## Al3Ga3In2N8 (Pm): tuning the minimum direct gap through the biaxial strain in the (001) plane

The task is to find the biaxial strain in the (001) plane that brings the minimum direct gap of Al3Ga3In2N8 (Pm) to 1.01 eV, within 0.01 eV. Each run is a calculation with PBEsol in Quantum ESPRESSO. Calculations are available only at the following settings: -3, -2, -1 and 0 %.

The first setting is 0 %. It gives 1.06 eV.

The value from the first run is too high. That run used the outermost setting, so nothing lies further in that direction. We therefore turn to -1 %, and obtain 1.01 eV.

The result is close enough to 1.01 eV. The search is complete after two runs.